The aim is the share of Ni replaced by Pd that brings the mean nearest-neighbour distance of NiPtSi2 (Pm) to 2.408 Å, within 0.005 Å. Calculations with RPBE in SIESTA 5.4.2 answer this. Computations were restricted to 0, 25, 50, 75 and 100 %.

A first run at 50 % gives 2.417 Å.
The result is above the target. To find the direction, a second run is made at 0 %, which gives 2.377 Å.
The results at 0 % and 50 % bracket the target. A run at 25 %, between the two, gives 2.391 Å.
The search ends without a match: 25 % and 50 % are adjacent settings whose results bracket 2.408 Å, but both lie outside the tolerance. 50 % comes closest, at 2.417 Å, and a straight line between the two results meets the target near 41 %.